**Finding a crystal with a given change in volume per atom among point defects in crystals that contain molybdenum**

We have 9 point defects in crystals that contain molybdenum. We want one with a change in volume per atom of 0.91 %, give or take 0.09 %. Each candidate is calculated separately with PBE+D3(BJ) in GPAW. We already know the distance to the site's neighbours for every candidate from earlier calculations. Here they are.

| candidate | crystal structure | defect | mean distance to neighbours (Å) |
|---|---|---|---|
| TaMoSe2S2 | P3m1 | Nb-doped, cell of 24 atoms | 2.512 |
| WMoTeS3 | P3m1 | Ga-doped, cell of 36 atoms | 2.715 |
| MoPI | P6_3mc | 12.5% Se | 2.545 |
| VMoS4 | P-6m2 | As-doped, cell of 24 atoms | 2.543 |
| VMoSe2S2 | P-6m2 | Cl-doped, cell of 24 atoms | 2.445 |
| MoSe2 | P6_3/mmc | 25% P, −3% biaxial strain in the (0001) plane | 2.422 |
| WMoSeS3 | P3m1 | 8.33% P | 2.427 |
| TaMo3Se2S6 | Pm | 16.7% As | 2.590 |
| ZrMoTeS3 | P3m1 | Ta-doped, cell of 24 atoms | 2.444 |

Earlier results for point defects in crystals that contain molybdenum show a trend. Those with a larger distance to the site's neighbours mostly have a larger change in volume per atom. We use this to guide our choice. First we calculate MoSe2 with 25% P. The result is -3.44 %. The target is higher than this. We move to a crystal with a larger distance to the site's neighbours. That is Ga-doped WMoTeS3, at 2.715 Å. The result is 0.90 %. Here we have found the crystal we were looking for. No more candidates need checking.